# Finding the strain along [001] under uniaxial stress at which TiAlCo2 (P4/mmm) reaches a target Fermi velocity

To find the strain along [001] under uniaxial stress that gives TiAlCo2 (P4/mmm) a Fermi velocity of 2.80 ×10⁵ m/s (within 0.02 ×10⁵ m/s), I ran a series of SCAN calculations in VASP. The atomic positions and cell shapes were taken from a prior PBEsol relaxation. Only the following settings can be run: -2.4, -1.6, -0.8 and 0 %.

Starting at -1.6 %, the calculation gives 3.08 ×10⁵ m/s. That is too high, and from one run alone it is not clear which way to go, so a second run is made at 0 %. It gives 2.81 ×10⁵ m/s. That counts as a match for the target, and the search is finished after two runs.